## Search among crystals that contain tellurium for a given minimum direct gap

Aim: find which of 10 crystals that contain tellurium has a minimum direct gap of 3.125 eV, within 0.060 eV. The minimum direct gap is calculated with PBE in CP2K, one candidate at a time. Earlier calculations give the formation energy of each candidate. The table lists them.

| candidate | formation energy (eV/atom) |
|---|---|
| Li3TaTe4O12 (P1) | −1.48 |
| Na4TeO5 (P-1) | −1.42 |
| Zn4TeSeS2 (P3m1) | −0.69 |
| NaInTe2 (I4/mcm) | −0.63 |
| AlGaAg2Te4 (I-4) | −0.41 |
| Cs4CdHgTe2 (R-3m) | −0.72 |
| GaSbTe3 (Cc) | −0.16 |
| MgCd2Te2Se (Cm) | −0.71 |
| Sc2Sb2Te5Se (Pm) | −0.75 |
| GeTe4C (C2) | 0.58 |

The choice uses a trend seen before in crystals that contain tellurium. Crystals of this kind with a higher formation energy mostly have a smaller minimum direct gap. Sc2Sb2Te5Se is calculated first. The minimum direct gap is 0.888 eV. Below the target. Next candidate: Li3TaTe4O12, with a lower formation energy of −1.48 eV/atom. Result: 3.147 eV. The result is within the tolerance. This crystal is the answer. The search took two runs.